## Adjustment of the mean nearest-neighbour distance of Si5Ge6Pb (P3m1) by variation of pressure

The target is a mean nearest-neighbour distance of 2.4139 Å ± 0.0008 Å for Si5Ge6Pb (P3m1). The pressure is varied, and each setting is evaluated with r2SCAN in the unnamed code. No settings other than 0, 0.5, 1 and 1.5 GPa are accessible in the calculations.

The search was started at 0 GPa, where a value of 2.4297 Å was obtained. It is known that pressure usually brings the atoms closer together. Because the current value is too high, 0.5 GPa was chosen next, and it yielded 2.4244 Å. A straight line through the last two runs reaches the target at about 1.49 GPa. The nearest available setting, 1.5 GPa, gave 2.4143 Å. The required value of 2.4139 Å is reproduced within the tolerance. No further settings were tried.